Candidates from 14 crystals that contain oxygen are calculated one by one with RPBE in ABINIT 10.8.3 until one has a band gap of 5.0 eV within 0.2 eV. Structural relaxation was carried out beforehand with r2SCAN. Each candidate's mean atomic mass, already known, is listed in the table.

| candidate | structure | mean atomic mass (u) |
|---|---|---|
| Ti2SnPbO6 | P4/mmm | 51.8 |
| Ti3ZnCdO8 | R3m | 34.6 |
| Ti3Cd2O8 | R-3m | 38.2 |
| Ti3Zn2O8 | R-3m | 31.0 |
| BaSrZrTiO6 | Pm | 46.0 |
| HgSnCO | R3m | 86.8 |
| HgGeSnO | R3m | 102.0 |
| Ba2ZrTiO6 | Pmm2 | 51.0 |
| ZrTeH2O6 | R-3 | 31.7 |
| SrCaZrHfO6 | F-43m | 49.3 |
| SrTi2SnO6 | P4/mmm | 39.8 |
| Si2GeO6 | C2 | 25.0 |
| KTaO3 | cubic perovskite | 53.6 |
| TiSi2O6 | C2 | 22.2 |

The choice uses the trend found earlier for crystals that contain oxygen: a higher mean atomic mass mostly comes with a smaller band gap.

SrTi2SnO6 comes first and gives 1.6 eV. This is too low, so a crystal with a lower mean atomic mass follows: Si2GeO6 (25.0 u), which gives 5.1 eV. It is thus the crystal sought, identified after two runs.